# Searching crystals of space group Cm that contain oxygen for a target density

Which of 8 crystals of space group Cm that contain oxygen has a density of 5.844 g/cm³, within 0.100 g/cm³? To find out, I calculated the density with r2SCAN in the unnamed plane-wave code for one candidate after another. I already had the mean atomic mass of each candidate. The list follows.

| candidate | mean atomic mass (u) |
|---|---|
| Mg2Al3GaO8 | 23.4 |
| MgAlGaO4 | 26.4 |
| ZnCdO2 | 52.4 |
| Li3AlGa2O6 | 23.6 |
| K2TaNbO6 | 44.8 |
| Mg2AlGa3O8 | 29.5 |
| Li3Al2GaO6 | 20.0 |
| Pb4TeSO10 | 71.8 |

Among crystals of space group Cm that contain oxygen, the earlier calculations mostly pair a higher mean atomic mass with a higher density. I applied this rule only to crystals of space group Cm that contain oxygen when choosing the next candidate. The search began with MgAlGaO4, which gave a density of 4.483 g/cm³. Since the result was too low, the next candidate needed a higher mean atomic mass. I chose K2TaNbO6, with 44.8 u, and got 5.792 g/cm³. With this result within the tolerance, the search is over after two runs, and this is the crystal I was after.